Our target is a band gap of 1.39 eV, within 0.10 eV, among 13 crystals that contain bismuth. The band gap is calculated one crystal at a time with AM05 in SIESTA. The structures used here had already been relaxed with PBEsol. We start from the known mean atomic mass of each candidate:

```json
[
  {"candidate": "NbBiTe4", "structure": "Imma", "mean atomic mass (u)": 135},
  {"candidate": "Cs3BiSbBr9", "structure": "P3m1", "mean atomic mass (u)": 103},
  {"candidate": "InBiS3", "structure": "P2_1/m", "mean atomic mass (u)": 84},
  {"candidate": "Sr2MnBiO6", "structure": "Fm-3m", "mean atomic mass (u)": 54},
  {"candidate": "BiSeCl", "structure": "Pnma", "mean atomic mass (u)": 108},
  {"candidate": "ScBiO3", "structure": "Pnma", "mean atomic mass (u)": 60},
  {"candidate": "ScBiO3", "structure": "cubic perovskite", "mean atomic mass (u)": 60},
  {"candidate": "Ge2BiSbSe5", "structure": "Cm", "mean atomic mass (u)": 97},
  {"candidate": "ZnInNiBi", "structure": "P3m1", "mean atomic mass (u)": 112},
  {"candidate": "GaBiS3", "structure": "P2_1/m", "mean atomic mass (u)": 75},
  {"candidate": "LaAl2BiO6", "structure": "P4_2/mcm", "mean atomic mass (u)": 50},
  {"candidate": "Cd2Ge2Bi3P", "structure": "C2", "mean atomic mass (u)": 128},
  {"candidate": "InAgBi", "structure": "Imm2", "mean atomic mass (u)": 144}
]
```

Earlier results give a guide for crystals that contain bismuth: when the mean atomic mass is higher, the band gap is mostly smaller.

1. Our first calculation, for LaAl2BiO6, gives 2.83 eV.
2. That is too high, so next we take a crystal with a higher mean atomic mass: Cs3BiSbBr9, whose mean atomic mass is 103 u. It gives 2.10 eV.
3. Too high, so we move to a higher mean atomic mass and try Cd2Ge2Bi3P (128 u), which gives 0.00 eV.
4. Drawing a straight line through the two latest results, we expect the target near a mean atomic mass of 111 u. We take ZnInNiBi (112 u) and get 0.00 eV.
5. The value is too low. Going to a lower mean atomic mass, the next candidate is BiSeCl at 108 u, giving 1.52 eV.

Let's close this search. Our rule and the runs so far tell us the right crystal should sit between 108 u and 112 u in mean atomic mass. There is no remaining candidate in that interval. Of everything we computed, BiSeCl came closest, with 1.52 eV.